This search looked for a crystal among 12 crystals of space group P3m1 whose Fermi velocity was 2.899 ×10⁵ m/s to within 0.100 ×10⁵ m/s. Each candidate was calculated separately with LAK in VASP 6.6.1. The crystal structures had been relaxed with PBE before these calculations. Values of mean atomic mass, available in advance for all candidates, are listed here.

| candidate | mean atomic mass (u) |
|---|---|
| Co2CuAg | 72.3 |
| SiSn2Pb | 118.2 |
| NiCuRu | 74.4 |
| TiMoN2 | 43.0 |
| ZnSiSb2 | 84.2 |
| NiCuRh | 75.0 |
| VPbSbN | 98.5 |
| InCo2Cu | 74.1 |
| Fe2CoNi | 57.3 |
| NbVN2 | 43.0 |
| HfNbN2 | 74.9 |
| Fe2NiCu | 58.5 |

Among crystals of space group P3m1, a higher mean atomic mass had mostly gone with a higher Fermi velocity in earlier results, and the choice was guided by this. Starting with Co2CuAg, the result was 5.075 ×10⁵ m/s. Being too high, the value called for a crystal with a lower mean atomic mass. NbVN2, at 43.0 u, was chosen and gave 2.923 ×10⁵ m/s. Its result lay close enough to the target of 2.899 ×10⁵ m/s, so this was the crystal that was looked for.